The question: at which biaxial strain in the (0001) plane does the volume per atom of ScGaO3 (R32) reach 11.199 Å³, within 0.020 Å³? Calculations with CHGNet 0.3.0 in the chgnet package answer it. Only the settings -1, 0, +1 and +2 % are open to us.

At 0 %, the first run yields 11.001 Å³. At this point the value is too low. A known fact helps here: stretching a crystal usually gives it more volume. It points the search toward +2 %. The value for +2 % is 11.209 Å³. This falls within the tolerance. No further runs are needed.